At which strain along [010] under uniaxial stress does the minimum direct gap of MgGeN2 (Pna2_1) reach 2.77 eV, within 0.01 eV? Calculations with PBE in CP2K answer this. The crystal structures were relaxed beforehand with another method, PBEsol. Only the values 0, +1, +2 and +3 % can be sampled in the calculations.

The starting point is 0 %. It gives 2.86 eV.

Run one used the outermost setting, and the value came out too high. The remaining settings are all on one side. The search moved to +2 %. This run gave 2.77 eV.

This result lies close enough to the target of 2.77 eV. The search stops after two runs.